Objective: identify which of 10 crystals that contain sulfur has a density of 4.0 g/cm³, within 0.1 g/cm³. The density is calculated for one candidate at a time with PET-OMat-S in UPET.

The following table gives the mean atomic mass of every candidate, which is available in advance.

| candidate | structure | mean atomic mass (u) |
|---|---|---|
| Mn3SO6 | R3 | 29.3 |
| NbCu3Te2S2 | Cmm2 | 75.4 |
| CaCd2S3 | Cmmm | 60.2 |
| KS | P6_3/mmc | 35.6 |
| CaLaNi2S6 | Fm-3m | 48.9 |
| AlGaTeS2 | Pmm2 | 57.7 |
| ZrS | rock salt | 61.6 |
| Sn3Se2S | I4/mmm | 91.0 |
| Ga2InAgS4 | I4/m | 61.3 |
| ZnCd2Hg2S5 | Imm2 | 85.2 |

Earlier results for crystals that contain sulfur show that those with a higher mean atomic mass mostly have a higher density. This guides the choice of candidates.

For AlGaTeS2, the first crystal calculated, the density comes out as 3.6 g/cm³.

To raise the result, ZrS is chosen, whose mean atomic mass is higher (61.6 u). Its value is 5.7 g/cm³.

Assuming a linear relation between the last two points gives 58.4 u. The remaining candidate closest to this in mean atomic mass is CaCd2S3 (60.2 u). Its value is 4.0 g/cm³.

The search is complete: the crystal sought has been identified after three runs.